**Search over strain along [100] under uniaxial stress for the target mean nearest-neighbour distance of TiPd (Pmma)**

For TiPd (Pmma), we vary the strain along [100] under uniaxial stress and calculate the mean nearest-neighbour distance with SevenNet-l3i5 in SevenNet 0.13.0 until it meets 2.7295 Å, within 0.0020 Å. We can run calculations only at -3.6, -2.4, -1.2 and 0 %.

Starting at 0 %, the calculation gives 2.7448 Å.

The value so far is too high. Since stretching a crystal usually moves its atoms apart, the search moves to -1.2 %, which gives 2.7287 Å. This value falls within the tolerance, and the search concludes.